Finding the biaxial strain in the (001) plane at which SiSn (C2/c) reaches a target maximum zone-centre phonon frequency without LO shift

Calculations with PBE in VASP 6.6.1 were used to determine the biaxial strain in the (001) plane at which SiSn (C2/c) attains a maximum zone-centre phonon frequency without LO shift of 452.9 cm⁻¹, within 0.6 cm⁻¹. Within this study, runs can be made at -1, -0.5, 0, +0.5 and +1 % and at no other setting.

At +0.5 %, the initial calculation yields 454.2 cm⁻¹. Being too high, the result alone does not indicate the way to go, so we tried +1 % next and obtained 451.1 cm⁻¹. No setting reached the target of 452.9 cm⁻¹. The neighbouring settings +0.5 % and +1 % bracket it, but neither result lies within the tolerance. The closest is +0.5 %, with 454.2 cm⁻¹, and linear interpolation between the two results places the target at about +0.71 %.